**Which of the crystals that contain chlorine has the wanted minimum optical phonon frequency**

Which of 14 crystals that contain chlorine comes to a minimum optical phonon frequency of 36 cm⁻¹, within 6 cm⁻¹, is found by calculating the candidates one after another with rev-vdW-DF2 in VASP 6.6.1.

The table below gives the bulk modulus for each candidate, taken from earlier calculations.

```
candidate          bulk modulus (GPa)
In2BrCl (Amm2)                   17.7
MnCl2 (R-3m)                     24.4
CdPbCl4 (P2/m)                   19.6
NiCl2 (CdI2 type)                31.8
NiCl2 (R-3m)                     31.9
MgCl2 (R-3m)                     24.1
HgCl (I4/mmm)                    22.9
CdPb2Cl6 (P3m1)                  19.0
CoCl2 (R-3m)                     27.3
LaTeCl (P6_3mc)                  42.9
HgCl2 (R-3m)                     22.2
La2GeCl2 (R-3m)                  26.9
MgZnCl4 (P-4m2)                  18.2
CaCl2 (R-3m)                     19.3
```

Previous results for crystals that contain chlorine point to a pattern. Those with a higher bulk modulus tend to have a higher minimum optical phonon frequency, and this pattern steers the search. The first candidate is HgCl2, whose minimum optical phonon frequency comes out at 66 cm⁻¹. The result is above the target. Turning to a crystal with a lower bulk modulus, we pick CdPb2Cl6 (19.0 GPa) and get 20 cm⁻¹. A straight line through the last two results puts the target at a bulk modulus of about 20.1 GPa. Of the candidates left, CdPbCl4 comes nearest (19.6 GPa), and it gives 35 cm⁻¹. The value now falls within the accepted range around the target, so this is the crystal the search was after.